## The biaxial strain in the (001) plane at which LaN (rock salt) reaches a target density

We determine the biaxial strain in the (001) plane at which LaN (rock salt) has a density of 6.67 g/cm³. The tolerance is 0.01 g/cm³. Calculations use MACE-MPA-0 as implemented in MACE 0.3.16. Calculations are available only at 0, +1, +2 and +3 %.

We start at 0 %. This gives 6.82 g/cm³. The result to date is too high. The next step follows from the fact that stretching a crystal usually lowers its density. Setting +1 % gives 6.74 g/cm³. Fitting a straight line to the last two points gives roughly +1.9 %. The nearest setting we can use is +2 %. It returns 6.67 g/cm³. With this result inside the tolerance, the search stops.